Strain along [001] under uniaxial stress as a control parameter for the volume per atom of CsRbICl (P4mm)

The strain along [001] under uniaxial stress at which the volume per atom of CsRbICl (P4mm) reaches 50.80 Å³, within 0.03 Å³, was determined from PET-OMat-S calculations performed with UPET. The available settings are restricted to -0.5, 0, +0.5 and +1 %.

A value of 50.68 Å³ resulted from the initial run at 0 %. The value obtained so far was too low. Since stretching a crystal usually gives it more volume, the search moved to +0.5 %, which gave 50.81 Å³. This result agrees with the target within the tolerance, so that no further runs were required. Interpolation between the runs places a value of exactly 50.80 Å³ at about +0.462 %.